At which pressure does the minimum direct gap of ScAl3O6 (P-3m1) come to 4.27 eV, within 0.02 eV? This is determined here by calculations with PBE, carried out in VASP. Runs can be performed at 0, 4, 8 and 12 GPa, and at no settings in between.

At 0 GPa, the first calculation gives a value of 4.12 eV.

The opening run sat at one end of the available settings, and the value it produced was too low. The remaining candidates all lie on one side, so 8 GPa comes next. Its result is 4.43 eV.

From the last two runs, a linear estimate puts the target at about 3.9 GPa. The closest setting available is 4 GPa, and there the result is 4.28 eV.

This meets the target of 4.27 eV within the tolerance, so the search stops after three runs.